# Identification of a crystal with a target mean nearest-neighbour distance among crystals of space group P3m1

Calculations with MACE-MPA-0 in MACE are used to search 8 crystals of space group P3m1 for one with a mean nearest-neighbour distance of 2.09 Å, within 0.02 Å. Only one candidate is calculated at a time. For all candidates, the mean atomic mass is known in advance. The values are as follows.

| candidate | mean atomic mass (u) |
|---|---|
| AlNi2Ag | 63.06 |
| Ga8Sb3As3P2 | 75.61 |
| NiIr2Ru | 136.05 |
| Zn7CdS8 | 51.66 |
| GaIn2BN4 | 45.78 |
| W3Mo5N8 | 71.46 |
| Co3Ag5PdSn3 | 98.22 |
| NiPtSi | 93.95 |

Earlier results for crystals of space group P3m1 show that those with a higher mean atomic mass mostly have a larger mean nearest-neighbour distance. This is used to guide the choice of the next candidate. GaIn2BN4 is calculated first. The result is 1.86 Å. As the result is too low, Ga8Sb3As3P2 is taken next, its mean atomic mass of 75.61 u being higher. The calculation gives 2.50 Å. Drawing a straight line through the two most recent results places the target near a mean atomic mass of 56.50 u. The candidate closest to this is Zn7CdS8 (51.66 u), which yields 2.37 Å. On the basis of the results obtained and the rule used to guide the search, the required crystal is expected to have a mean atomic mass between 45.78 u and 51.66 u. None of the candidates not yet calculated falls within this interval. The closest value found is that of GaIn2BN4, 1.86 Å, and the search is therefore ended after three runs.